## Finding the pressure that gives Ni2Ge (P6_3/mmc) a chosen density

For Ni2Ge (P6_3/mmc), what pressure gives a density of 9.467 g/cm³ within 0.010 g/cm³? Calculations with PBEsol, done in VASP, will tell us. The available settings are 0, 1.5, 3, 4.5 and 6 GPa. Any answer therefore has to be one of these values.

A first run at 0 GPa returns 9.202 g/cm³. The result so far is too low. Since pressure raises the density, the next setting should lie on the side that corrects this, so we ran 3 GPa, which gave 9.337 g/cm³. A straight line through the last two runs reaches the target at about 5.9 GPa. The nearest available setting is 6 GPa, which gives 9.464 g/cm³. The value is within the tolerance, which completes the search after three runs.